Finding a crystal with a set density among crystals that contain tin

The target is a density of 7.139 g/cm³, within 0.200 g/cm³. The candidates are 11 crystals that contain tin. Each run uses PBE in SIESTA 5.4.2 on one candidate. The mean atomic mass is known for all candidates. The table lists it.

\begin{tabular}{lr}
\hline
candidate & mean atomic mass (u) \\
\hline
TaSnS4 (Cmmm) & 71.3 \\
Si2SnS6 (C2) & 40.8 \\
Mg6AlSn (P-6m2) & 36.4 \\
Si2GeSn (Cm) & 61.9 \\
SiSn (I-4m2) & 73.4 \\
Si3Sn (P-4m2) & 50.7 \\
CdSnO3 (R32) & 55.8 \\
HfSi2SnO8 (P2) & 40.1 \\
V12AlSn3 (Pmmm) & 62.2 \\
Zr3Sn (Pm-3n) & 98.1 \\
Ti3Ge3SnC (Cm) & 61.5 \\
\hline
\end{tabular}

For crystals that contain tin, earlier results link mean atomic mass and density. A higher value of one mostly comes with a higher value of the other. The choice of candidates follows this. A first calculation for TaSnS4 yields a density of 5.138 g/cm³. The target is higher than this. A higher mean atomic mass is needed. Zr3Sn, with 98.1 u, yields 7.210 g/cm³. The result matches the target of 7.139 g/cm³ within the tolerance. The search ends with this crystal.